# The hunt for a set transverse speed of sound among crystals of three elements

Which of 8 crystals of three elements has a transverse speed of sound of 3.07 km/s, within 0.05 km/s? Calculations with MACE-MPA-0 in MACE, one candidate at a time, can find out. For every candidate, the volume per atom is known from previous calculations:

| candidate | volume per atom (Å³) |
|---|---|
| MnFeCo2 (Imm2) | 11.57 |
| In2AsP (P4/nmm) | 22.25 |
| WMo7N8 (P3m1) | 9.94 |
| ScTaFe (Fmmm) | 16.59 |
| Sn2SeO3 (R-3m) | 17.63 |
| Zr2RuC (P6_3/mmc) | 15.70 |
| Mn3FeNi12 (Im-3m) | 11.37 |
| ThZr2O6 (C2/m) | 15.20 |

A useful pattern holds for crystals of three elements in earlier results: a larger volume per atom mostly comes with a lower transverse speed of sound.

Starting with Zr2RuC, the calculation gives 2.71 km/s. Below the target, then. Next in line is ThZr2O6, chosen for its smaller volume per atom of 15.20 Å³, and it gives 3.05 km/s. This is the crystal the search was looking for, found after two runs.